At which strain along [11-20] under uniaxial stress does the uniaxial stress of LaMgTl (P-62m) reach -0.977 GPa, within 0.070 GPa? Calculations with PET-OMAD-S in UPET answer this. At settings other than -1.6, -0.8, +0.8 and +1.6 %, no runs can be done.

With +1.6 % as the starting point, the value is 0.553 GPa. Next is +0.8 %, chosen because more stretching needs more tensile stress and the value so far is too high. It gives 0.331 GPa. That step went the right way but not far enough, so -1.6 % is next. It gives -0.932 GPa. This falls within the tolerance, so the search for -0.977 GPa ends with three runs.

The table gives every run in order of execution.

| strain (%) | uniaxial stress (GPa) |
|---|---|
| 1.6 | 0.553 |
| 0.8 | 0.331 |
| -1.6 | -0.932 |